### Finding the thickness of a film with (11-20) faces that gives NaCoO2 (R-3m) the wanted mean nearest-neighbour distance

This page tracks a search: what thickness of a film with (11-20) faces brings the mean nearest-neighbour distance of NaCoO2 (R-3m) to 2.008 Å, to within 0.001 Å? The calculations use PET-OMat-S in UPET. We pick the answer from 4.3, 5.8, 7.2 and 8.7 Å, because those are the only settings we can run.

The first run, at 4.3 Å, gives 1.967 Å.

We begin at the edge of the range and get a value that is too low. This leaves one direction open, so we continue with 7.2 Å and obtain 2.005 Å.

The direction is right but the step falls short. A run at 8.7 Å gives 2.008 Å.

This lies within the tolerance, so the search stops here after three runs.

The table gives the full list of runs in the order in which they were made.

| thickness (Å) | mean nearest-neighbour distance (Å) |
|---|---|
| 4.3 | 1.967 |
| 7.2 | 2.005 |
| 8.7 | 2.008 |